The aim was to find the biaxial strain in the (001) plane that brings the mean nearest-neighbour distance of Cs2NaAlCl6 (Fm-3m) to 2.589 Å, within 0.002 Å. I calculated it with PBEsol in Quantum ESPRESSO 7.5. Only the settings -3, -2, -1 and 0 % are open to calculation here.

I started at 0 %, which gives 2.634 Å. The current value is too high. From physics, stretching a crystal usually moves its atoms apart. The next setting is therefore -2 %, and there the value is 2.605 Å. The linear estimate from the last two runs is about -3.1 %. I used -3 %, the nearest setting available, and it gives 2.590 Å. The result meets the target of 2.589 Å within the tolerance, so the search ends after three runs.